Setting the strain along [010] under uniaxial stress for a given transverse strain of VPt2Te2Se4 (C2/m)

For VPt2Te2Se4 (C2/m), the strain along [010] under uniaxial stress is to be found at which the transverse strain comes to 0.7 %, with a tolerance of 0.1 %. The runs are done with PBE+D3(BJ) in GPAW. Runs can be performed at the following settings only: -1.6, -0.8, +0.8 and +1.6 %.

The search is started at +1.6 %, where -0.6 % results.

Because a crystal that is stretched in one direction usually shrinks across it, a value that is too low indicates on which side the next setting should lie. The setting +0.8 % was taken and yielded -0.3 %.

Linear estimation from the last two runs points to about -1.87 %, so -1.6 % is used as the nearest setting. This yields 0.6 %.

This result is accepted, as it falls within the tolerance of the target. The search required three runs.